At which thickness of a film with (11-20) faces does the minimum direct gap of MgZnSeS (P3m1) reach 2.698 eV, within 0.020 eV? We answer this with calculations using revPBE+D3(BJ) in VASP 6.6.1. These calculations start from structures relaxed with PBE. Only a fixed set of settings is available. These are 6, 8.1, 10.1 and 12.1 Å.

The first setting tried is 10.1 Å. It yields 2.556 eV. The value is too low. To find the direction, we try 8.1 Å. This gives 2.702 eV. This value is close enough to the target. No further runs are needed.